For La2AlFeO6 (P4/mmm), the pressure is sought at which the density equals 7.057 g/cm³, within 0.030 g/cm³. Calculations with PBE, carried out in Quantum ESPRESSO 7.5, provide the answer. Calculations can be performed only at the following settings: 0, 5, 10 and 20 GPa.

The initial run is made at 20 GPa. It gives 7.335 g/cm³.
The next run uses 10 GPa and gives 7.041 g/cm³. This setting was chosen because the value so far was too high, and pressure raises the density.
The deviation from the target is within the tolerance, and the search ends here.